**Searching among crystals that contain gallium for a chosen bulk modulus**

Calculations with PET-OMAD-S in UPET 0.3.1 are used to identify which of 12 crystals that contain gallium reaches a bulk modulus of 45.57 GPa, within 2.00 GPa. The candidates are treated one at a time.

Previous calculations have established the volume per atom of all the candidates, which are summarised in the table below.

\begin{tabular}{lr}
\hline
candidate & volume per atom (Å³) \\
\hline
Ga2In3Sb4P (R3m) & 30.185 \\
Ga2AsP (P3m1) & 21.361 \\
GaBSbAs (Immm) & 18.051 \\
GaAlAs2 (I-42d) & 22.837 \\
Al2Ga2InSb4As (C2) & 28.585 \\
GaCuSe2 (I-42d) & 21.484 \\
GaIn4P5 (I-4m2) & 24.294 \\
ZrHfGa (Ima2) & 19.428 \\
CaGaSnH (P3m1) & 19.474 \\
BaSrGa10 (P6/mmm) & 21.280 \\
Sc2Al3Ga3N8 (Pm) & 11.708 \\
Al2GaInSe6 (R3) & 21.753 \\
\hline
\end{tabular}

In crystals that contain gallium, as earlier calculations show, a larger volume per atom mostly coincides with a lower bulk modulus. The search takes this tendency as its guide.

For GaAlAs2, the first crystal examined, the result is 65.29 GPa.

The result exceeds the target, and the search turns to a larger volume per atom. The choice is GaIn4P5, at 24.294 Å³, which yields 67.61 GPa.

The result for GaIn4P5 moved away from the target, against the rule of thumb, so the volume per atom is evidently not all that counts. The search continues. With the value above the target, Al2Ga2InSb4As is chosen for its larger volume per atom of 28.585 Å³. Its result is 50.16 GPa.

A linear estimate from the last two results gives a volume per atom of about 29.714 Å³. Ga2In3Sb4P is nearest among those left. Its volume per atom is 30.185 Å³, and it gives 46.07 GPa.

This crystal fulfils the requirement, and no further candidates need to be examined.